This entry determines the strain along [110] under uniaxial stress at which the density of MnFeCo3Ni3 (P4mm) reaches 8.61 g/cm³, within 0.01 g/cm³, using PET-OMat-S calculations in UPET 0.3.1. Of all possible settings, only -1, 0, +1 and +2 % are covered by calculations.

A first calculation at 0 % returns 8.68 g/cm³.

Given that stretching a crystal usually lowers its density, and that the present result is too high, the search continues with +1 %. The value there is 8.64 g/cm³.

The last two runs, joined by a straight line, point to roughly +1.8 %. +2 % is the closest setting available and yields 8.60 g/cm³.

Here the result is close enough to 8.61 g/cm³ to fall within the tolerance, which ends the search.